Which of 11 crystals that contain indium has a minimum optical phonon frequency of 83 cm⁻¹, within 5 cm⁻¹, is examined here with WC in Quantum ESPRESSO, the minimum optical phonon frequency being calculated for one candidate at a time.

The mean nearest-neighbour distance of each candidate, known from earlier calculations, is listed in the following table.

<table>
<tr><th>candidate</th><th>structure</th><th>mean nearest-neighbour distance (Å)</th></tr>
<tr><td>InN</td><td>wurtzite</td><td>2.1556</td></tr>
<tr><td>GaInN2</td><td>P3m1</td><td>1.9953</td></tr>
<tr><td>AlInBiAs</td><td>R3m</td><td>2.5741</td></tr>
<tr><td>AlInAs2</td><td>P-4m2</td><td>2.5072</td></tr>
<tr><td>InAs</td><td>wurtzite</td><td>2.6360</td></tr>
<tr><td>Sc3InN4</td><td>Pm-3m</td><td>2.2614</td></tr>
<tr><td>ScInN2</td><td>P4/mmm</td><td>2.2797</td></tr>
<tr><td>InAlSb2</td><td>P-4m2</td><td>2.7124</td></tr>
<tr><td>ZnIn2</td><td>fluorite</td><td>2.8189</td></tr>
<tr><td>InSb</td><td>wurtzite</td><td>2.8184</td></tr>
<tr><td>KGaIn2</td><td>F-43m</td><td>3.2132</td></tr>
</table>

Among crystals that contain indium, a larger mean nearest-neighbour distance has been found in earlier results to go mostly with a lower minimum optical phonon frequency, and the selection was guided accordingly. For AlInBiAs, the first crystal calculated, the minimum optical phonon frequency comes out as 36 cm⁻¹. The result lies below the target. Accordingly, InN, whose mean nearest-neighbour distance of 2.1556 Å is smaller, is calculated next and gives 83 cm⁻¹. The target of 83 cm⁻¹ is reached within the tolerance, and the search was completed after two runs with this crystal.